The aim is to find, among 9 crystals of four elements, one with a formation energy of −1.226 eV/atom to within 0.100 eV/atom. Each candidate was calculated in turn with PBE in VASP 6.6.1. The candidates with their known mean atomic mass:

```
candidate   structure  mean atomic mass (u)
MgZn4GeO6        P3m1                 37.87
Fe2SnPbO6      P4/mmm                 53.36
LiTa2AgO6          R3                 57.27
Hf3V6W4As    P6_3/mmc                117.96
Ti4WCN4          Imm2                 44.33
KYTi2O6        P4/mmm                 31.97
LaScAl2O6      P2_1/c                 33.38
Al2InSbAs2         Cm                 73.40
BaCaHf2O6      P4/mmm                 63.04
```

For crystals of four elements, earlier results show that a higher mean atomic mass mostly goes with a higher formation energy. The choice of candidate follows this.

We began with MgZn4GeO6, which gives −1.500 eV/atom. The result is below the target, so we moved to Ti4WCN4, whose mean atomic mass is higher at 44.33 u. It gives −1.232 eV/atom. This meets the target of −1.226 eV/atom, so it is the crystal in question.